# Films that contain antimony screened for a given electron affinity

Among 11 films that contain antimony, one with an electron affinity of 4.4 eV ± 0.1 eV is to be found. r2SCAN calculations in VASP 6.6.1 are made for one candidate at a time.

From earlier calculations, the following values of band gap are available for the candidates:

| candidate | crystal structure | film | band gap (eV) |
|---|---|---|---|
| AlIn2SbP2(11-20) | P-3m1 | 3.8 Å | 0.18 |
| AlIn2SbAs2(100) | Imm2 | 8.7 Å | 1.27 |
| In2SbAs(110) | I-42d | 6.7 Å | 0.53 |
| Al2GaInSbAs3(010) | Cm | 8.3 Å | 1.34 |
| In5Sb2P3(11-20) | R3m | 6.5 Å | 0.74 |
| Al2SbAs(11-20) | R3m | 6.3 Å | 0.39 |
| Al2InSbAs2(100) | Imm2 | 6.3 Å | 0.38 |
| Al4SbAsP2(11-20) | R3m | 8.1 Å | 1.20 |
| AlGaIn3Sb5(11-20) | R3m | 9.0 Å | 1.00 |
| Sn2SbBr(11-20) | P-6m2 | 4.3 Å | 0.56 |
| AlIn2Sb3(010) | Imm2 | 13.6 Å | 1.06 |

Earlier results for films that contain antimony show that those with a larger band gap mostly have a smaller electron affinity. This was used to guide the choice of candidates. For Al2SbAs(11-20), the first candidate, an electron affinity of 4.9 eV is calculated. Too high a value is found, so the search moves to a larger band gap. For AlGaIn3Sb5(11-20), with 1.00 eV, 3.9 eV is obtained. Fitting a straight line to the last two results gives a band gap of about 0.69 eV. So In5Sb2P3(11-20) is next, at 0.74 eV. Its result is 4.4 eV. This crystal matches the target of 4.4 eV within the tolerance and is taken as the result of the search.